To locate the pressure giving a mean nearest-neighbour distance of 2.8798 Å (within 0.0020 Å) for CaGa5 (F-43m), a series of WC calculations was run in SIESTA. The grid of settings comprised 0, 0.5, 1 and 2 GPa only.

The search began at 0 GPa, where the value was 2.9110 Å. The run so far had given a value that was too high. The next setting, 0.5 GPa, was taken on the side indicated because pressure usually brings the atoms closer together. It yielded 2.9024 Å. The straight line through the previous two runs crossed the target at about 1.81 GPa. At 2 GPa, the setting nearest to this, the value was 2.8808 Å. This was within the tolerance, and the search ended.